Out of 10 crystals of space group Pm-3m, the search looks for one with a maximum zone-centre phonon frequency without LO shift of 728 cm⁻¹ ± 10 cm⁻¹. Each candidate is calculated in turn with PET-OMat-S in UPET 0.3.1.

Each candidate's volume per atom has already been calculated. The values are given in the table below.

| candidate | volume per atom (Å³) |
|---|---|
| Ti3CoSi8 | 16.4 |
| Mg3NCl3 | 17.1 |
| HgIr3N | 14.5 |
| Y3InC | 23.8 |
| Ta3NbC4 | 11.3 |
| NiRu3Si8 | 14.8 |
| Ti4C3N | 10.0 |
| Al3InN4 | 9.8 |
| SrP6 | 28.4 |
| LiCo3C | 10.3 |

The choice of candidate is guided by earlier results for crystals of space group Pm-3m: where the volume per atom is larger, the maximum zone-centre phonon frequency without LO shift is mostly lower. The search starts with Mg3NCl3, which gives 337 cm⁻¹. Too low, so the search moves to a smaller volume per atom. Al3InN4, with 9.8 Å³, gives 728 cm⁻¹. This value lies within the tolerance, which identifies the crystal sought. The search stops after two runs.